Finding the biaxial strain in the (100) plane that gives Hf3TiN4 (Cmmm) a target density

We search for the biaxial strain in the (100) plane that sets the density of Hf3TiN4 (Cmmm) to 12.14 g/cm³ within 0.03 g/cm³. Each run uses r2SCAN in VASP 6.6.1. Calculations are available only at -2, -1, 0, +1 and +2 %.

At 0 %, the first calculation yields 11.98 g/cm³. The result to date is too low. The next step follows from the fact that stretching a crystal usually lowers its density. Setting -2 % gives 12.30 g/cm³. A straight line through the last two runs reaches the target near -1.0 %. The nearest available setting is -1 %. It gives 12.14 g/cm³. This is within the tolerance, so no further run is needed.